For Ca2TiSnO6 (P4/mmm), the pressure giving a volume per atom of 12.21 Å³ within 0.04 Å³ is located with PET-OMat-S calculations in UPET 0.3.1. Runs exist for 0, 3, 6, 9 and 12 GPa and for no other setting.

The calculation at 0 GPa comes first and gives 12.63 Å³.

Because pressure lowers the volume per atom, a value that is too high calls for 3 GPa. This gives 12.40 Å³.

A straight line through the last two runs reaches the target at about 5.5 GPa. The nearest available setting, 6 GPa, gives 12.20 Å³.

This is within tolerance of the target, and the search ends.